This part of the work searches over strain along [001] under uniaxial stress for AlP (zinc blende) until its mean nearest-neighbour distance matches 2.3907 Å to within 0.0006 Å, using PBE calculations in GPAW 26.7.0. For now, the set of settings we can run is limited to -2, -1, 0, +1 and +2 %.

First up is the run at 0 %, which gives 2.3865 Å. Our current value is too low, and stretching a crystal usually moves its atoms apart. That tells us which side to search, so the next setting was +2 %, giving 2.3925 Å.

Following a straight line through the last two runs, the target should be near +1.4 %. At +1 %, the nearest setting available, we get 2.3894 Å. No setting meets the tolerance. The neighbours +1 % and +2 % bracket the target of 2.3907 Å, with +1 % nearer at 2.3894 Å. Drawing a straight line between their results, we would expect 2.3907 Å at about +1.4 %.